The shear strain between [1-100] and [0001] is sought at which Co (hcp) has a mean nearest-neighbour distance of 2.4206 Å, to within 0.0020 Å. The mean nearest-neighbour distance is calculated with PBEsol using the unnamed code. Runs can be performed at 0, +1.5, +3 and +4.5 %, and at no other setting.

Run 1 is made at 0 % and gives 2.4387 Å.

The first run used the extreme setting at one end of the available range, and its value was already too high. Only settings on one side of it could therefore bring the value down, and the next run used +1.5 %, which gave 2.4219 Å.

This is within the tolerance, and the search was stopped after two runs.